# Which of the crystals with the zinc-blende structure has the wanted band gap

Which of these 9 crystals with the zinc-blende structure reaches a band gap of 1.64 eV? A miss of up to 0.07 eV is allowed. We compute the band gap of one candidate after another, using revPBE in Elk 10.4.9. The geometries come from an earlier relaxation with PBEsol.

For each candidate we already have the mean atomic mass:

| candidate | mean atomic mass (u) |
|---|---|
| TiC | 30 |
| AlP | 29 |
| BN | 12 |
| NbN | 53 |
| BAs | 43 |
| SnC | 65 |
| InP | 73 |
| NbC | 52 |
| BP | 21 |

For crystals with the zinc-blende structure, earlier results link mean atomic mass and band gap. Where the mean atomic mass is higher, the band gap is mostly smaller. That steers the search.

Our first choice is NbN. The calculation gives 0.00 eV. A lower mean atomic mass should bring the value up. So we try AlP, at 29 u. The result is 1.65 eV. So this crystal is the one sought. We stop here.